This section asks which biaxial strain in the (0001) plane gives NaNO3 (R-3c) a band gap of 5.631 eV, within 0.004 eV, and answers it with GLLB-SC calculations in GPAW 26.7.0. The structures entering these calculations are those obtained earlier by relaxation with PBEsol. Calculations can be done at -2.4, -1.2, 0, +1.2 and +2.4 % and at no other setting.

Starting at +1.2 %, the result is 5.667 eV. Too high as it stands, the result leaves the direction open, so a second run is made at +2.4 %, giving 5.672 eV.

Moving the other way, since the last step led away from the target, the next run at -1.2 % gives 5.630 eV. This is within the tolerance, and the search ends.